**Selecting from crystals of three elements by maximum zone-centre phonon frequency without LO shift**

Aim of this series: pick out, from 15 crystals of three elements, a crystal with a maximum zone-centre phonon frequency without LO shift of 646 cm⁻¹ within 20 cm⁻¹, calculating one candidate at a time with PBE+D3(BJ) in VASP 6.6.1. The table below records the volume per atom of the candidates, taken from earlier calculations.

\begin{tabular}{lrr}
\hline
candidate & structure & volume per atom (Å³) \\
\hline
Bi2Te2Se & R-3m & 31.70 \\
Ti2SiO2 & I-4m2 & 15.68 \\
AgAsBr4 & C2/m & 28.03 \\
PtTeSe & P3m1 & 21.78 \\
Au2IBr & I4\_1md & 30.82 \\
InAuBr4 & C2/m & 29.41 \\
ZrSeS & P3m1 & 23.08 \\
Bi2Te2Se & R3m & 31.65 \\
TaSeS & P3m1 & 19.77 \\
BeBrCl & Pbam & 24.54 \\
YBiO3 & Pmm2 & 16.57 \\
ScAgBr4 & P2/m & 28.19 \\
Cd2SeS & P3m1 & 26.86 \\
ReSnS4 & P-6m2 & 19.62 \\
WMo3S8 & P-6m2 & 17.30 \\
\hline
\end{tabular}

For crystals of three elements, earlier results showed volume per atom and maximum zone-centre phonon frequency without LO shift moving in opposite directions: where the volume per atom was larger, the maximum zone-centre phonon frequency without LO shift was mostly lower. The candidates were chosen accordingly.

1. The search began with Bi2Te2Se (R3m). Result: 152 cm⁻¹.
2. To bring the value up toward the target, a smaller volume per atom was tried: Ti2SiO2, at 15.68 Å³, which gave 660 cm⁻¹.

Its result lay within the tolerance, so this was the crystal looked for. The search ended after two runs.